Among 11 crystals of space group I4/mmm, a crystal with a linear thermal expansion coefficient at 300 K of 20 ×10⁻⁶/K, within 1 ×10⁻⁶/K, was sought. Candidates were calculated one after another with PET-OMAD-S in UPET. The shear modulus of each candidate was already known from earlier calculations and is listed below.

\begin{tabular}{lr}
\hline
candidate & shear modulus (GPa) \\
\hline
Al3Ru2 & 96.6 \\
Sc3InN4 & 133.1 \\
Al2Os & 118.8 \\
CuAuSn & 29.9 \\
KCu2Se2 & 16.6 \\
Sc3GaN4 & 146.7 \\
ScAu2 & 51.3 \\
HfTa2C3 & 163.1 \\
Sc3AlN4 & 163.1 \\
CaRu2As2 & 55.5 \\
Al3Mo2 & 58.6 \\
\hline
\end{tabular}

For crystals of space group I4/mmm, a higher shear modulus had mostly coincided with a smaller linear thermal expansion coefficient at 300 K in earlier results, so candidates were selected with this in mind.

1. The search began with KCu2Se2, which gave 28 ×10⁻⁶/K.
2. As the result lay above the target, Al3Ru2 was taken next for its higher shear modulus of 96.6 GPa, and it gave 9 ×10⁻⁶/K.
3. A straight line through the last two results gave about 50.3 GPa for the shear modulus at the target. The candidate left closest to this was ScAu2, at 51.3 GPa, and it gave 13 ×10⁻⁶/K.
4. This was too low, so a crystal with a lower shear modulus was tried next: CuAuSn, with a shear modulus of 29.9 GPa. It gave 20 ×10⁻⁶/K.

The search therefore ended with this crystal, which came within the tolerance of the target.